**Screening silicon vacancies in crystals that contain silicon for a target defect formation energy**

I ask which of 8 silicon vacancies in crystals that contain silicon has a defect formation energy of 2.4 eV, within 0.1 eV, and calculate the defect formation energy for one candidate at a time with PBEsol in VASP. Earlier calculations give the following values of outward shift of the neighbours for the candidates.

| candidate | crystal structure | defect | mean outward shift of neighbours (Å) |
|---|---|---|---|
| Si7C | Amm2 | Si vacancy (site 2 of 5), cell of 31 atoms | -0.500 |
| Co3NiSi8 | Pmmm | Si vacancy (next to 2 Co and 2 Ni), cell of 23 atoms | -0.100 |
| MoSi3C4 | P3m1 | Si vacancy (site 3 of 3), cell of 31 atoms | 0.167 |
| FePtSi4 | R-3m | Si vacancy (3-fold site), cell of 23 atoms | -0.035 |
| ZrTiSi2 | P2_1/m | Si vacancy (next to 2 Si, 3 Ti and 4 Zr), cell of 31 atoms | -0.019 |
| TaSi4C5 | P3m1 | Si vacancy (site 2 of 4), cell of 39 atoms | 0.173 |
| Si3GeO8 | P2/m | Si vacancy (site 2 of 2), cell of 47 atoms | 0.133 |
| OsSi | P2_13 | Si vacancy, cell of 31 atoms | -0.020 |

Earlier results for silicon vacancies in crystals that contain silicon show that those with a larger outward shift of the neighbours mostly have a higher defect formation energy, and I use this to guide the choice. Beginning with the Si vacancy in OsSi, I get 2.8 eV. That is too high, so I turn to a crystal with a smaller outward shift of the neighbours: the Si vacancy in FePtSi4, whose outward shift of the neighbours is -0.035 Å. It gives 2.4 eV. This crystal meets the target of 2.4 eV, so the search ends here.